### Which biaxial strain in the (001) plane brings Ti2NiPtSi4 (Pm) to the wanted in-plane stress

I searched for the biaxial strain in the (001) plane at which the in-plane stress of Ti2NiPtSi4 (Pm) is 2.115 GPa, give or take 0.200 GPa, using LDA in VASP 6.6.1. Keep in mind that the calculations can only be done at -1, -0.5, +0.5 and +1 %.

At +0.5 %, the first result was 1.101 GPa. With the current value too low, and given that more stretching needs more tensile stress, the sensible next step was +1 %. It produced 2.196 GPa. This lands close enough to the target of 2.115 GPa, and the search ended after two runs. Exactly 2.115 GPa should lie at about +0.963 %, interpolating between the runs.